This section describes a search for the strain along [100] under uniaxial stress that brings the density of Cr2Al (I4/mmm) to 5.878 g/cm³, within 0.005 g/cm³. All runs use PET-MAD-S 1.6 in UPET. Runs can be carried out at -2, -1, 0, +1 and +2 % only.

The first run, at 0 %, gives 5.865 g/cm³. With the value too low, the relation that stretching a crystal usually lowers its density determines the side on which to continue. The run at -1 % returns 5.892 g/cm³. The workflow reports no setting within the tolerance. The target of 5.878 g/cm³ falls between the results for the adjacent settings -1 % and 0 %. The smaller deviation occurs at 0 %, which gives 5.865 g/cm³, and a straight-line interpolation between the two results reaches the target at about -0.5 %.